The question here is at which biaxial strain in its plane the minimum direct gap of MoS2 (single layer) reaches 1.684 eV, within 0.020 eV. We answer it with PBE calculations in VASP. Only the settings 0, +1, +2 and +4 % were available for the runs.

The first run, at +1 %, gives 1.578 eV. The value is below the target. Since one run alone does not indicate the direction, we try 0 %, which gives 1.685 eV. This is within the tolerance of the target, so the search ends here. For reference, interpolation between the runs gives about +0.01 % as the setting for exactly 1.684 eV.